Among 14 crystals of four elements, one with a band gap of 0.6 eV is sought, within 0.1 eV. The band gap comes from r2SCANh runs in VASP, one candidate after the other. The crystal structures were relaxed beforehand with r2SCAN.

The mean atomic mass of each candidate is already known:

| candidate | structure | mean atomic mass (u) |
|---|---|---|
| Al3Ga3Sb2As4 | Cm | 69.44 |
| KLaTi2O6 | P4/mmm | 36.97 |
| AlIn3As3N | P3m1 | 76.28 |
| AlGaIn4As6 | Cm | 83.79 |
| TaNbAsP | Cm | 94.94 |
| Zn2Cd2SeS3 | R3m | 66.34 |
| GaIn5Sb3As3 | Cm | 102.82 |
| LaLuAl2O6 | P-3m1 | 46.38 |
| SrCuTeF | P4/nmm | 74.44 |
| Ba2CuAg3O4 | C2/m | 72.58 |
| LiLaTi2O6 | P4/mmm | 33.76 |
| Zn2Sn2SbAs3 | C2 | 89.34 |
| Cu2HgGeTe4 | I-42m | 113.84 |
| Al2In3Sb3As2 | R3m | 91.35 |

In earlier results for crystals of four elements, mean atomic mass and band gap mostly move in opposite directions. A candidate with a higher mean atomic mass is therefore expected to have a smaller band gap.

Cu2HgGeTe4 comes first. Its band gap is 0.3 eV.

Too low. Next comes GaIn5Sb3As3, with a lower mean atomic mass of 102.82 u. Result: 0.4 eV.

A linear estimate from the last two results gives a mean atomic mass of about 80.78 u. The closest remaining candidate is AlGaIn4As6, with 83.79 u. It gives 0.9 eV.

The last two results, joined by a straight line, reach the target at a mean atomic mass of about 95.21 u. Of those left, TaNbAsP (94.94 u) is closest. It gives 0.0 eV.

Linear estimate: a mean atomic mass of about 87.51 u. Nearest remaining candidate: Zn2Sn2SbAs3, at 89.34 u. Result: 0.6 eV.

A match. Search finished after five runs.